**Finding the biaxial strain in the (001) plane that gives Sr2TaFeO6 (P4/mmm) a chosen volume per atom**

At what biaxial strain in the (001) plane does the volume per atom of Sr2TaFeO6 (P4/mmm) come to 13.394 Å³, within 0.030 Å³? I answered this with PET-OMat-S calculations in UPET 0.3.1. The calculations were limited to the settings 0, +1, +2 and +3 %. Any answer therefore refers to one of these values rather than to a point in between.

Starting at 0 % gives a value of 13.043 Å³. It is known that stretching a crystal usually gives it more volume. As the result up to this point was too low, this pointed towards +2 %, which gave 13.396 Å³. This is close enough to 13.394 Å³ to meet the tolerance, and so the search ended.